For SiGe2Sn (R3m), the biaxial strain in the (0001) plane is varied until the volume per atom reaches 26.4 Å³ within 0.1 Å³. All runs use GFN1-xTB in tblite. Only the settings 0, +1, +2 and +3 % are supported for runs.

A first calculation at 0 % gives 25.3 Å³. The result is too low, and because stretching a crystal usually gives it more volume, the search moves to +1 %. This run gives 25.7 Å³. The last two runs define a straight line that meets the target at about +2.8 %. The nearest possible setting, +3 %, yields 26.4 Å³. The result matches the target 26.4 Å³ within the tolerance, so no further runs are needed.